# Finding the share of P replaced by As that gives CdSnP2 (I-42d) a chosen band gap

The question here is which share of P replaced by As sets the band gap of CdSnP2 (I-42d) to 1.1 eV, within 0.1 eV, and we answer it with HSE06 calculations in PySCF 2.15.1. The calculations start from crystal structures relaxed with r2SCAN. The available settings are 0, 25, 50 and 75 %, and no others.

A first calculation at 50 % gives 0.6 eV.
The value is too low. With only one run we cannot tell the direction, so we try 25 % as well and obtain 0.8 eV.
The result approaches the target but does not reach it. A run further on, at 0 %, gives 1.1 eV.
The value falls within the tolerance, and the search concludes here.